# Search over pressure for a target lattice parameter b of Te2Se7 (P1)

The target was a lattice parameter b of 6.665 Å for Te2Se7 (P1), with a tolerance of 0.003 Å, and the setting to find was the pressure. All runs used PBEsol in VASP. The calculations could only be run at 0, 0.5, 1 and 2 GPa.

My first run was at 0 GPa. It gave 6.699 Å.
With the result too high, I used the fact that pressure usually shortens the lattice parameters to pick the side of the next step. 1 GPa gave 6.667 Å.
Since that was close enough to 6.665 Å, no further runs were needed.